Searching among crystals of two elements for a prescribed effective hole mass

Among 11 crystals of two elements, we look for one whose effective hole mass comes to 0.78 mₑ within 0.06 mₑ, calculating the effective hole mass with WC in SIESTA for one candidate after another. The table below gives the band gap of every candidate, taken from earlier calculations.

<table>
<tr><th>candidate</th><th>band gap (eV)</th></tr>
<tr><td>Cu2Se (Pn-3m)</td><td>1.6</td></tr>
<tr><td>HfSe2 (Pca2_1)</td><td>0.7</td></tr>
<tr><td>HfO2 (Pca2_1)</td><td>4.3</td></tr>
<tr><td>SnC (P6_3mc)</td><td>0.9</td></tr>
<tr><td>SrO (rock salt)</td><td>3.2</td></tr>
<tr><td>ZnO (wurtzite)</td><td>0.9</td></tr>
<tr><td>SnC (zinc blende)</td><td>0.9</td></tr>
<tr><td>SrO2 (I4/mmm)</td><td>2.8</td></tr>
<tr><td>BAs (wurtzite)</td><td>1.3</td></tr>
<tr><td>Cu2O (Pn-3m)</td><td>0.5</td></tr>
<tr><td>MgS (wurtzite)</td><td>3.3</td></tr>
</table>

Earlier results for crystals of two elements show that those with a larger band gap mostly have a larger effective hole mass as well, and this guides the choice among the candidates. Taking Cu2O as the first candidate, we obtain an effective hole mass of 0.36 mₑ. This is too low, so a crystal with a larger band gap comes next: BAs, whose band gap is 1.3 eV. It gives 0.29 mₑ. The result for BAs departs from the target, against the rule of thumb, which makes clear that the band gap is not all that counts. The search proceeds nonetheless. Being too low, this points towards a larger band gap. The candidate SrO2, with a band gap of 2.8 eV, gives 2.39 mₑ. Joining the last two results by a straight line suggests a band gap of about 1.7 eV for the target. Among the crystals not yet calculated, Cu2Se, with 1.6 eV, lies nearest, and its result is 0.78 mₑ. This meets the target 0.78 mₑ within the tolerance, and the search among the crystals concludes after four runs.